The task was to find a crystal with a formation energy of -0.3674 eV/atom, within 0.0300 eV/atom, among 11 crystals that contain gallium. Calculations used PBE in VASP, one crystal after another.

Earlier work had computed the mean nearest-neighbour distance for all candidates. The values follow.

| candidate | mean nearest-neighbour distance (Å) |
|---|---|
| GaIn5As6 (Cm) | 2.6004 |
| GaIn3As2P2 (Cm) | 2.5222 |
| AlGaIn2P4 (Pmm2) | 2.4438 |
| Sr2NbGaO6 (Fm-3m) | 2.1549 |
| Zn3AlGa4 (Imm2) | 2.4908 |
| Ga2InP3 (P3m1) | 2.4098 |
| Ga2TeS (R-3m) | 2.7612 |
| NaSrGa6 (P4/mmm) | 3.0484 |
| Ga2In4Sb3As3 (Pmn2_1) | 2.6515 |
| YAl2Ga3N6 (Cm) | 1.9420 |
| GaIn3Sb2P2 (R3m) | 2.6468 |

For crystals that contain gallium, earlier data linked mean nearest-neighbour distance and formation energy. A larger mean nearest-neighbour distance mostly came with a higher formation energy. That guided which candidate we tried.

1. GaIn3Sb2P2 was calculated first. The formation energy was -0.0955 eV/atom.
2. The result was above the target. We chose GaIn3As2P2, whose mean nearest-neighbour distance was smaller at 2.5222 Å. It gave -0.2514 eV/atom.
3. The linear estimate gave a mean nearest-neighbour distance of about 2.4295 Å. AlGaIn2P4, at 2.4438 Å, was the nearest candidate left. Its result was -0.3591 eV/atom.

That result lay within the tolerance. This was the crystal looked for, found after three runs.